The task is to find, among 14 crystals of space group P3m1, one with a maximum zone-centre phonon frequency without LO shift of 332.5 cm⁻¹, within 10.0 cm⁻¹. Candidates are calculated one after another with PBE+D3(BJ) in the unnamed plane-wave code.

For each candidate, the bulk modulus is available from earlier calculations:

```
candidate,bulk modulus (GPa)
NaInBr4,26.3
Mo4Te3Se4S,53.3
W2Mo2TeSe7,55.7
CdHgTeS,45.1
Ga3InS4,32.8
Sn2SeS3,35.0
Al4Se3S,31.5
AgSbI4,29.9
ZrHf2Se5S,37.0
In8Se5S3,28.1
ScInCS,62.1
GaIn3Se4,27.5
Ti4Te3Se3S2,37.8
Sn3SeS5,35.1
```

Earlier results for crystals of space group P3m1 show that those with a higher bulk modulus mostly have a higher maximum zone-centre phonon frequency without LO shift, and we use this to guide the choice.

W2Mo2TeSe7 is the first candidate. Its result is 346.4 cm⁻¹. The result is too high. Going to a lower bulk modulus leads us to Mo4Te3Se4S (bulk modulus 53.3 GPa), with a result of 406.2 cm⁻¹. This goes against the rule: Mo4Te3Se4S is further from the target, not closer. The bulk modulus evidently does not decide everything, and the search goes on. Because the last result is too high, the next choice is Ti4Te3Se3S2, a crystal with a lower bulk modulus (37.8 GPa). It gives 363.5 cm⁻¹. We next take NaInBr4, whose bulk modulus of 26.3 GPa is closest to the linear estimate of 26.5 GPa from the last two results. It gives 179.1 cm⁻¹. From a straight line through the two most recent results, the target corresponds to a bulk modulus of about 35.9 GPa. The closest remaining crystal is Sn3SeS5 (35.1 GPa), with a result of 344.3 cm⁻¹. A linear estimate from the last two results places the target near a bulk modulus of 34.5 GPa. The nearest remaining candidate is Sn2SeS3 (35.0 GPa), which yields 335.1 cm⁻¹. That is within the tolerance, so the search ends with this crystal.